This section finds the pressure at which ZnHgS2 (P6_3mc) has a minimum direct gap of 0.955 eV, within 0.006 eV. The runs use r2SCAN in GPAW. Runs are available only at 0, 1.5, 3 and 4.5 GPa.

A first run is made at 0 GPa. The result is 0.839 eV. The opening run used the extreme setting at one end. Its result was too low. So the search moves inward to 3 GPa. This gives 0.921 eV.

A straight line through the last two runs reaches the target at about 4.2 GPa. The nearest setting available is 4.5 GPa. It gives 0.955 eV. The result is close enough to the target. The search took three runs.